Among 9 crystals of space group C2, a crystal with a band gap of 3.3 eV, within 0.1 eV, was sought. Candidates were calculated one after another with PBE in CP2K. These calculations were based on structures that had earlier been relaxed with PBEsol.

The table below gives the mean atomic mass of every candidate, which was known beforehand.

```
candidate    mean atomic mass (u)
LuScGe2O7                      43
Ge2CO6                         28
YScTi2O7                       31
Sc2AlInN4                      36
LiAgP2Te6                      94
Sc3InSi4O14                    27
Hf2Si3PbN8                     54
Si3Ge3N8                       30
Fe2TeSO8F2                     31
```

Earlier results for crystals of space group C2 showed that those with a higher mean atomic mass mostly had a smaller band gap, and this guided the choice of candidates.

First, Sc3InSi4O14 was calculated, with a result of 4.1 eV.

As the result lay above the target, Sc2AlInN4 was taken next for its higher mean atomic mass of 36 u, and it gave 1.6 eV.

A linear estimate from the last two results put the target near a mean atomic mass of 30 u. The closest remaining candidate was Si3Ge3N8 (30 u), which gave 3.0 eV.

A straight line through the last two results placed the target at a mean atomic mass of about 29 u. Of the remaining candidates, Ge2CO6 came nearest, with 28 u, and gave 3.8 eV.

No candidate was found to meet the requirement. From the computed values and the search rule, the mean atomic mass of the wanted crystal was expected to lie between 28 u and 30 u. None of the candidates not yet calculated fell there. The best result remained 3.0 eV, obtained for Si3Ge3N8, after four runs in total.